Screening crystals of three elements for a target bulk modulus

Which of 12 crystals of three elements has a bulk modulus of 23.02 GPa within 5.00 GPa? Candidates calculated in turn with revPBE+D3(BJ) using CP2K.

Known values of mean nearest-neighbour distance from previous calculations, per candidate:

```
candidate                   mean nearest-neighbour distance (Å)
AlIn2Sb3 (P3m1)                                           2.728
CsPbBr3 (cubic perovskite)                                3.228
B3SbP2 (Imm2)                                             1.974
AlInO3 (R32)                                              1.976
Cd2TeSe (P-4m2)                                           2.696
AlBSb2 (P-4m2)                                            2.404
CuAuSb2 (P-3m1)                                           2.682
Cd4Te3Se (P-43m)                                          2.720
AgIO4 (I-42m)                                             1.960
Cd4TeSe3 (P-43m)                                          2.670
ZnGeP2 (I-42d)                                            2.323
Al3As2P (P3m1)                                            2.385
```

Previous results for crystals of three elements: larger mean nearest-neighbour distance, mostly lower bulk modulus. Used to order the candidates.

Run 1, Cd4TeSe3: bulk modulus 49.45 GPa. Above target. The next candidate, AlIn2Sb3, has a larger mean nearest-neighbour distance of 2.728 Å and returns 47.69 GPa. Too high, so the search moves to a larger mean nearest-neighbour distance. CsPbBr3, with 3.228 Å, gives 20.09 GPa. That meets the target of 23.02 GPa, so this crystal is the one looked for. Stopped after three runs.